The question is at which biaxial strain in the (001) plane the mean nearest-neighbour distance of VFeSb (half-Heusler) comes to 2.463 Å, within 0.001 Å. It was answered by calculations with PBEsol using Quantum ESPRESSO 7.5. No settings other than -2.4, -1.6, -0.8 and 0 % can be used in the calculations.

Initially, a value of 2.478 Å was obtained at 0 %. The result up to this point was too high. This, together with the fact that stretching a crystal usually moves its atoms apart, led to −0.8 % being calculated next, and 2.470 Å was obtained. A straight line through the last two runs reaches the target at about −1.50 %. The nearest available setting, −1.6 %, gave 2.462 Å. This result is within the tolerance, so the search was concluded.